### Going through films that contain fluorine for one with the wanted electron affinity

We want a crystal with an electron affinity of 1.7 eV, within 0.2 eV, from a list of 8 films that contain fluorine. Method: PBEsol, program: unnamed code, one candidate per run. The table below gives the band gap of each candidate, taken from earlier calculations.

| candidate | crystal structure | film | band gap (eV) |
|---|---|---|---|
| LaOF(0001) | R-3m | 6.7 Å | 4.2 |
| RbSbF6(11-20) | R-3 | 3.9 Å | 5.6 |
| Si3SnF(100) | – | 13 Å, H-capped, F at the surface | 0.6 |
| Ca6Pb4S5F10(11-20) | – | 10 Å, Pb at the surface | 2.3 |
| InF3(11-20) | R-3c | 8.1 Å | 3.1 |
| CaF2(311) | fluorite | 6.5 Å | 6.3 |
| LiAgF4(001) | P2_1/c | 4.0 Å | 1.7 |
| CrF3(10-10) | R-3c | 5.7 Å | 0.5 |

In earlier results for films that contain fluorine, those with a larger band gap mostly showed a smaller electron affinity. So we lean on the band gap when choosing.

We started with InF3(11-20). Its electron affinity comes out at 6.5 eV. Since the value exceeds the target, the next candidate is CaF2(311), whose band gap is larger at 6.3 eV. Its result is 1.8 eV. So this crystal is the one the search was after. Done after two runs.